The task: find the biaxial strain in the (0001) plane at which MoSeS (P-6m2) has a band gap of 0.88 eV, to within 0.01 eV. We compute with r2SCAN in VASP. The calculations start from structures already relaxed with PBE+D3(BJ). Only -2.25, -1.5, -0.75 and 0 % are available as settings for the runs.

We start at 0 % and obtain 0.74 eV. The first run uses the extreme setting and gives a value that is too low. Only settings on one side remain, so the search moves to -1.5 %, which gives 0.90 eV. Between -1.5 % and 0 % the value crosses the target, so we pick -0.75 %. The result is 0.88 eV. We accept this result, since it falls within the tolerance around the target 0.88 eV. The search ends after three runs.